The task is to find, among 9 crystals of space group C2, one with a band gap of 3.70 eV within 0.03 eV. Candidates are calculated one after another using PBE+U in SIESTA.

The mean atomic mass needs no calculation, as it is known for all candidates. It is shown in the table below.

| candidate | mean atomic mass (u) |
|---|---|
| V2Pb3O8 | 65 |
| Ca2ZnCoSi4O12 | 25 |
| TiSiO4 | 23 |
| ZrSiO4 | 31 |
| Nb2Pb3O8 | 72 |
| Pb3As2O8 | 69 |
| TiGe2O6 | 32 |
| Si2GeO6 | 25 |
| Ti2GeO6 | 29 |

Previous work on crystals of space group C2 shows that a higher mean atomic mass mostly comes with a smaller band gap, which gives us a sensible order in which to try the candidates.

First, TiSiO4 is calculated, giving a band gap of 3.84 eV.

Since the value is too high, we try Ti2GeO6, whose mean atomic mass is higher at 29 u. The result is 3.74 eV.

From a straight line through the two most recent results, we need a mean atomic mass of about 31 u. ZrSiO4, with 31 u, is the closest of the remaining candidates and gives 3.81 eV.

Against expectation, the result for ZrSiO4 is further from the target. This shows that the mean atomic mass alone does not determine the outcome. We continue the search. To bring the value down, we pick a crystal with a higher mean atomic mass: TiGe2O6, at 32 u. This gives 3.71 eV.

This is the crystal we were looking for, so the search stops here.